This section determines the share of Mo replaced by W for which Mo (bcc) has a bulk modulus of 326 GPa, with a tolerance of 2 GPa. The calculations were done with VASP at the PBEsol level. Calculations are available only at the following settings: 0, 25, 50, 75 and 100 %.

Run 1 at 50 % gives 305 GPa.

As the value is too low and one run gives no direction, a second calculation is performed at 75 %, with the result 316 GPa.

A linear estimate from the last two points puts the target near 98 %. The run at 100 %, the closest available setting, gives 326 GPa.

The result is within the tolerance, so no further runs are needed. Total: three runs.